At which biaxial strain in the (10-10) plane does the density of ScAl2InN4 (P3m1) reach 4.418 g/cm³, within 0.006 g/cm³? Calculations with CHGNet 0.3.0 in the chgnet package should answer this. The choice is limited to -3, -2, -1 and 0 %. Settings in between can't be run.

We start at −3 % and get 4.460 g/cm³. So far the result is too high. We know that stretching a crystal usually lowers its density. That points to −2 %, which gives 4.422 g/cm³. This meets the target, and we stop.